Here the aim is to adjust the biaxial strain in the (001) plane until the mean nearest-neighbour distance of TiIr2RuO8 (Pmmm) comes within 0.0010 Å of 1.9753 Å. Each run is a calculation with PBE in SIESTA. The calculations can be carried out only at the following settings: -1, 0, +1 and +2 %.

To begin with, we try −1 %, and the result is 1.9649 Å.

Our result is too low, and we use what is known to decide the next step. As stretching a crystal usually moves its atoms apart, the appropriate setting is +1 %. With it we obtain 1.9830 Å.

A linear estimate from the last two runs places the target near +0.1 %. The closest setting we can use is 0 %, and there the result is 1.9749 Å.

The value agrees with the target of 1.9753 Å within the tolerance, which concludes the search after three runs.